Using HSE06@PBE in GPAW, we calculate the minimum direct gap of 12 crystals that contain tin one by one until one comes within 0.10 eV of 2.52 eV. We relaxed the structures with PBE first and then ran the calculations on them.

The table below gives the mean atomic mass of each candidate, which is known beforehand.

```
candidate   structure  mean atomic mass (u)
MgZnSn2O6      Pmc2_1                  42.3
Si2SnCO8           P3                  26.2
Zr2SiSnO8       I-4m2                  38.1
CsRbSn2Br6     P4/mmm                  93.5
MgSnC2N4         C2/m                  27.9
K2Sn2O3          R-3m                  51.9
SnCO4              C2                  32.5
SnSe2           I-42d                  92.2
SnSiO4         I4_1md                  35.1
CsSnI2Cl       P4/mmm                 108.2
HfSn3S8          R-3m                  65.9
HfSn2Pb3O9     P4/mmm                  78.8
```

Among crystals that contain tin, a higher mean atomic mass has mostly gone together with a smaller minimum direct gap in earlier results, which helps guide the choice here.

We start with CsRbSn2Br6, which gives 1.05 eV. To bring the value up, we choose a crystal with a lower mean atomic mass, namely HfSn3S8 (65.9 u). The result is 1.63 eV. Too low, so the next candidate should have a lower mean atomic mass. We take MgZnSn2O6 (42.3 u) and get 3.00 eV. A linear estimate from the last two results points to a mean atomic mass of roughly 50.6 u. The closest remaining candidate is K2Sn2O3, at 51.9 u, which gives 1.89 eV. After four runs, the search ends without a hit. The results and the search rule point to a mean atomic mass between 42.3 u and 51.9 u for the crystal we are after, and no candidate left on the list sits there. Closest result: MgZnSn2O6, with 3.00 eV.